### Selecting from crystals that contain magnesium on the basis of band gap

Which of 13 crystals that contain magnesium has a band gap of 2.197 eV, within 0.100 eV? The band gap is calculated with r2SCAN in the unnamed code for one candidate at a time.

For each candidate, earlier calculations give the formation energy shown in the table.

| candidate | formation energy (eV/atom) |
|---|---|
| MgGaInSnN4 (Pm) | −0.3861 |
| Mg2C (antifluorite) | 0.1247 |
| MgSiSbAs (P-4) | −0.2515 |
| CaMg3 (Fm-3m) | −0.0549 |
| MgHfN2 (P3m1) | −1.5705 |
| SrMg2Si2 (P-3m1) | −0.0975 |
| Li4Mg3Bi (Im-3m) | −0.2056 |
| MgGeSn2O6 (R3) | −1.7933 |
| Mg4BeCdTe6 (Cm) | −0.8570 |
| Mg2Ni3P (R-3m) | −0.4805 |
| Mg3Sb2 (P-3m1) | −0.4936 |
| Mg2GaTl (F-43m) | 0.1090 |
| Mg2ZnCdSe4 (Pm) | −1.1242 |

The choice is guided by earlier results for crystals that contain magnesium: in these, a higher formation energy mostly comes with a smaller band gap. For Mg2GaTl, the first candidate, the result is 0.000 eV. That is too low, so a crystal with a lower formation energy comes next: Mg2ZnCdSe4, whose formation energy is −1.1242 eV/atom. It gives 2.149 eV. The crystal thus meets the target within the tolerance, and the search ended.